At which share of Br replaced by Cl does Cd3Br4F2 (I4/mmm) have a formation energy of -1.389 eV/atom, to within 0.006 eV/atom? We address this with PBE calculations in Quantum ESPRESSO. Calculations could be carried out at 0, 25, 50, 75 and 100 % and at no other settings.

A first calculation at 0 % returns -1.266 eV/atom.

Since the first setting lies at one end of the range, a result that is too high leaves only one side open. The search moves to 25 %. This run gives -1.297 eV/atom.

By a linear estimate, the target lies at roughly 99 %. The run is made at 100 %, the nearest available setting. It returns -1.390 eV/atom.

The result falls within the tolerance. In total, the search took three runs.